**Selecting from crystals of four elements by minimum direct gap**

From a set of 16 crystals of four elements, a crystal with a minimum direct gap of 3.688 eV, within 0.100 eV, is to be found. For this, PBE+D4 calculations in VASP are carried out on one candidate after another. All calculations used structures that had previously been relaxed with PBE. For all candidates, the mean atomic mass is available beforehand, as listed below.

```
candidate,mean atomic mass (u)
Na2MgSi2O6 (R-3),20.22
Zn4B3SbO10 (Cm),31.98
Zn2CdSeS2 (Imm2),64.38
NaBiBr2F2 (P4mm),71.63
Mg5TeSe3S (Imm2),51.81
Zn6Al3GaO12 (Cm),33.41
Li2MgSi2O6 (R-3),17.30
Cd8Te6SeS (Pmm2),110.99
K4Li2AsP (Amm2),34.52
CaZnCd2O4 (Pm),49.28
MgCu2Si2O6 (R-3),27.60
Li2Zn2AsP (R3m),41.76
Al2CuAgO4 (P-6m2),36.17
Ca4B3SbO10 (Cm),26.36
AlGaIn2O6 (P-6m2),42.23
Cd4B3SbO10 (Cm),42.43
```

Earlier results for crystals of four elements show that those with a higher mean atomic mass mostly have a smaller minimum direct gap. This guides the choice of candidates. The first crystal taken up is Cd4B3SbO10, and its minimum direct gap is found to be 2.683 eV. The result lies below the target. Moving to a lower mean atomic mass, the next candidate is Na2MgSi2O6 (20.22 u), which gives 3.639 eV. With this result inside the tolerance, the search identifies this crystal as the one sought.